Using CP2K 2026.2 with LDA, we calculate the density of 13 crystals that contain tin one by one until one comes to 5.70 g/cm³, within 0.20 g/cm³. The mean atomic masses of the candidates, known in advance, are:

| candidate | mean atomic mass (u) |
|---|---|
| CoNiSn2 (P4/mmm) | 88.76 |
| Sn4Pb4Te3SeS4 (I4/mmm) | 118.35 |
| CaSn (Cmcm) | 79.39 |
| TiZnCdSnO6 (R3) | 44.04 |
| Si4GeSnC2 (I-4) | 40.96 |
| Si2Sn3C3 (P3m1) | 56.04 |
| Ge7Sn (Pmn2_1) | 78.39 |
| TiSi4Sn3S16 (I-4m2) | 42.89 |
| Cd2SnTeSe2 (P3m1) | 104.85 |
| GeSn (rock salt) | 95.67 |
| Mg6SnP (Amm2) | 36.94 |
| MgSn3S4 (Pm-3m) | 63.58 |
| Si4Sn3C (Pm) | 60.06 |

For crystals that contain tin, earlier results link a higher mean atomic mass to a higher density in most cases. Candidates are picked with this in mind.

The first result, for GeSn, is 7.02 g/cm³. Since the value is above the target, we turn to Ge7Sn, with a lower mean atomic mass of 78.39 u. It returns 5.62 g/cm³. The result is close enough to 5.70 g/cm³, and this crystal completes the search.